**Search over strain along [001] under uniaxial stress for the density of PbTiO3 (P4mm)**

The question is which strain along [001] under uniaxial stress brings the density of PbTiO3 (P4mm) to 7.129 g/cm³, within 0.006 g/cm³. It is answered with PET-OMat-S in UPET 0.3.1. The data set covers -0.8, 0, +0.8 and +1.6 % and no other settings.

We start at 0 %. This gives 7.173 g/cm³. The last value was too high. It is known that stretching a crystal usually lowers its density. The next run therefore uses +1.6 %, and the result is 7.093 g/cm³. A straight line through the last two runs reaches the target at about +0.88 %. The nearest available setting is +0.8 %. It gives 7.130 g/cm³. This matches the target of 7.129 g/cm³ within the tolerance. The search stops after three runs.